Candidates: 10 crystals that contain beryllium. The band gap of each is calculated in turn with LDA in FLEUR MaX-R8.1 until one reaches 2.50 eV within 0.10 eV. Structural relaxation was done separately, with r2SCAN, prior to these calculations.

The candidates and their known mean atomic mass values are as follows.

| candidate | mean atomic mass (u) |
|---|---|
| BeSe (wurtzite) | 44 |
| BeS (zinc blende) | 21 |
| HfBe2 (P6/mmm) | 66 |
| Be2TeSe (P-4m2) | 56 |
| Be2AlGaIr4 (R-3m) | 110 |
| BeAg2SnS4 (I-4) | 59 |
| BeTe (NiAs type) | 68 |
| BeO (P4_2/mnm) | 13 |
| BeSe (NiAs type) | 44 |
| BeCuS2 (P-4m2) | 34 |

The choice of candidate follows a trend seen in earlier results for crystals that contain beryllium. There, a higher mean atomic mass mostly comes with a smaller band gap.

1. The first candidate is HfBe2, with a band gap of 0.00 eV.
2. To raise the value, a crystal with a lower mean atomic mass is taken: BeCuS2, at 34 u. Its result is 0.00 eV.
3. The last value is too low. Moving to a lower mean atomic mass, the next candidate is BeO, with 13 u. It gives 7.12 eV.
4. From a straight line through the two latest results, the target corresponds to a mean atomic mass of about 27 u. The next candidate is BeS, at 21 u, with a result of 2.92 eV.

After four runs, the search ends with no crystal found. On the evidence and the guiding rule, the required mean atomic mass lies between 21 u and 34 u, and no remaining candidate has a mean atomic mass in that range. The nearest value obtained was that of BeS, 2.92 eV.